The aim is to find the biaxial strain in the (001) plane at which the strain normal to the plane of AlAgSe2 (I-42d) reaches −0.7 %, within 0.2 %. This is determined by calculations with PBEsol in Quantum ESPRESSO. Runs can be performed at -1, -0.5, +0.5 and +1 %, and at no other setting.

At −1 %, the first run yields 1.5 %.

It is known that a crystal that is stretched in a plane usually gets thinner across it. As the value was too high, the search moved to +0.5 %, and the result was −0.7 %. This is within the tolerance, and the search was stopped after two runs.